### Selection among crystals that contain phosphorus of a crystal with a prescribed longitudinal speed of sound

One of 14 crystals that contain phosphorus with a longitudinal speed of sound of 7.051 km/s, within a tolerance of 0.100 km/s, is sought. The candidates are calculated in turn with PET-OMat-S, using UPET.

For all candidates the mean atomic mass is known in advance. The values are given in the following table.

| candidate | structure | mean atomic mass (u) |
|---|---|---|
| Al3AsPN | Imm2 | 33.47 |
| GaB3P4 | P-43m | 28.26 |
| InBAsP | Pmm2 | 57.88 |
| GaIn4As3P2 | Imm2 | 81.57 |
| Al5Sb2P3 | R3m | 47.14 |
| CuPSe | Pnma | 57.83 |
| TaNb3PN3 | Pm | 66.58 |
| Al6Sb2AsP3 | C2 | 47.77 |
| AlIn5As3P3 | P3m1 | 76.56 |
| CdPbP2 | I-42d | 95.39 |
| Sr2ZnAsP | Cmc2_1 | 69.30 |
| TiMnP2 | P-3m1 | 41.19 |
| Al6Sb5P | Pmm2 | 66.81 |
| AgBiP2Se6 | P2_1 | 85.26 |

The selection makes use of the observation, from earlier results for crystals that contain phosphorus, that a higher mean atomic mass is mostly accompanied by a lower longitudinal speed of sound.

As the first candidate, GaB3P4 is taken. Its longitudinal speed of sound comes out as 8.724 km/s. The value is too high. The next candidate is therefore Al6Sb2AsP3, whose mean atomic mass is higher, at 47.77 u, and for which 5.920 km/s is obtained. From a straight line through the two most recent results, a mean atomic mass of about 39.90 u is expected to meet the target. The next candidate is TiMnP2, whose mean atomic mass of 41.19 u comes closest, and the result is 7.095 km/s. The target of 7.051 km/s is met within the tolerance, and the search among the crystals ends here.